The aim was a minimum direct gap of 1.465 eV for Ga2B2AsN3 (Pmm2), within 0.020 eV, by adjusting the pressure. All runs were rev-vdW-DF2 calculations in VASP 6.6.1. Bear in mind that the only settings available for runs are 0, 2, 4, 6 and 8 GPa.

At 2 GPa, the starting point, the result was 1.312 eV. This falls short of the target. With only one point it is unclear in which direction to move, so the next run was at 6 GPa, which gave 1.080 eV. A straight line through the last two runs reaches the target at about -0.6 GPa. The nearest available setting is 0 GPa, which gave 1.476 eV. That falls within the tolerance, so no further runs were needed.